Here the question is which of 10 crystals with the rock-salt structure reaches a mean nearest-neighbour distance of 2.62 Å, within 0.03 Å. We answer it by calculating one candidate after another with rSCAN in VASP. Each candidate's mean atomic mass is known in advance, as the following table shows.

```json
[
  {"candidate": "MgSe", "mean atomic mass (u)": 51.6},
  {"candidate": "CsCl", "mean atomic mass (u)": 84.2},
  {"candidate": "NiSb", "mean atomic mass (u)": 90.2},
  {"candidate": "GeSn", "mean atomic mass (u)": 95.7},
  {"candidate": "CaSe", "mean atomic mass (u)": 59.5},
  {"candidate": "AlAs", "mean atomic mass (u)": 51.0},
  {"candidate": "MgO", "mean atomic mass (u)": 20.2},
  {"candidate": "BaO", "mean atomic mass (u)": 76.7},
  {"candidate": "SrSe", "mean atomic mass (u)": 83.3},
  {"candidate": "BaSe", "mean atomic mass (u)": 108.2}
]
```

The choice follows a trend from earlier results for crystals with the rock-salt structure: those with a higher mean atomic mass mostly have a larger mean nearest-neighbour distance. A calculation for BaSe, the first candidate, yields 3.32 Å. Since the value is too high, the search moves to MgSe, whose mean atomic mass is lower at 51.6 u. Its result is 2.73 Å. A straight line through the last two results puts the target at a mean atomic mass of about 41.0 u. Of the candidates left, AlAs comes nearest with 51.0 u, and it gives 2.63 Å. This meets the target of 2.62 Å, so this crystal is the one sought.